To find a crystal among 9 crystals of space group Ia-3 with a volume per atom of 13.52 Å³, within 0.40 Å³, the candidates were calculated one by one with r2SCAN, using the unnamed code.

Each candidate's mean atomic mass was available in advance and is shown in the table below.

```
candidate  mean atomic mass (u)
Mg3P2                     26.97
Be3P2                     17.80
Sc2O3                     27.58
Cd3P2                     79.84
Zn3P2                     51.62
Si                        28.09
Hg3P2                    132.74
La2O3                     65.16
Gd2O3                     72.50
```

In selecting candidates, I relied on the trend found earlier for crystals of space group Ia-3: those with a higher mean atomic mass mostly showed a larger volume per atom.

The calculation for La2O3, the first candidate, gave 18.42 Å³. The result was too high. A candidate with a lower mean atomic mass was therefore chosen, Mg3P2 at 26.97 u, and it gave 21.65 Å³. For Mg3P2 the result went the wrong way, which showed that the mean atomic mass alone did not determine the outcome. The search was nevertheless continued. Since the result was too high, the next candidate was chosen with a lower mean atomic mass. This was Be3P2 (17.80 u), which gave 13.24 Å³. It was thus the crystal the search had aimed at, and no further candidates were examined.